# Selecting among nitrogen-doped crystals by substitution energy

Using PBEsol in VASP, we calculate the substitution energy of 16 nitrogen-doped crystals one by one until a value of 4.42 eV, within 0.30 eV, is found.

Values of change in volume per atom for all candidates, known from earlier calculations, are collected in the table below.

```
candidate   crystal structure                     defect  change in volume (%)
La2TaNbO8                  C2  N-doped, cell of 24 atoms                  0.45
Zr2AlC               P6_3/mmc  N-doped, cell of 32 atoms                 −0.72
TiH2                 fluorite  N-doped, cell of 24 atoms                  3.71
Ta3NbC3                   R3m  N-doped, cell of 28 atoms                 −0.36
LiBO2                  P2_1/c  N-doped, cell of 32 atoms                  2.03
BaSrTi2O6                P4mm  N-doped, cell of 30 atoms                  0.64
Ta2O5                    Cmmm  N-doped, cell of 28 atoms                 −0.15
Cs3TaO8                 I-42m  N-doped, cell of 24 atoms                  0.88
Zn2Al3GaO8               R-3m  N-doped, cell of 28 atoms                  0.47
Hf2Si3C5                 P3m1  N-doped, cell of 30 atoms                 −0.65
TaNbO5                 Pmc2_1  N-doped, cell of 28 atoms                 −0.22
ZrHfSi2O8                 I-4  N-doped, cell of 24 atoms                  0.82
ZnCdO2                   P3m1  N-doped, cell of 32 atoms                 −0.21
GaInSbP                  P3m1  N-doped, cell of 32 atoms                 −3.01
CdCO               I2_12_12_1  N-doped, cell of 24 atoms                 −3.56
Hf4BC3                  Pm-3m  N-doped, cell of 32 atoms                 −1.07
```

For nitrogen-doped crystals, earlier results indicate that the substitution energy is mostly higher where the change in volume per atom is larger. This trend guides the search.

For N-doped Zn2Al3GaO8, the first candidate, the substitution energy comes out as 5.28 eV.

The value is too high. We therefore turn to N-doped Ta2O5, whose change in volume per atom is smaller at −0.15 %, and obtain 5.28 eV.

Since the result exceeds the target, the next candidate has a smaller change in volume per atom. This is N-doped Hf2Si3C5 (−0.65 %), which gives −1.06 eV.

The linear estimate from the last two results places the target near a change in volume per atom of −0.22 %. The closest remaining candidate is N-doped TaNbO5, at −0.22 %, which yields 4.41 eV.

It is the crystal that was looked for, and the search ends here.